**The biaxial strain in the (0001) plane at which BiSbTeSe2 (R3m) reaches a given density**

At what biaxial strain in the (0001) plane does the density of BiSbTeSe2 (R3m) come to 6.93 g/cm³, within 0.01 g/cm³? This is answered by calculations with r2SCAN+D3(BJ), carried out in VASP 6.6.1. The data set contains runs for -1.5, -0.75, 0, +0.75 and +1.5 %, and for no other settings.

The first setting tried is 0 %, and the result is 6.88 g/cm³. We know that stretching a crystal usually lowers its density. With the value so far too low, the next run is placed at -0.75 %. It gives 6.93 g/cm³. This meets the target of 6.93 g/cm³ within the tolerance. The search took two runs in total.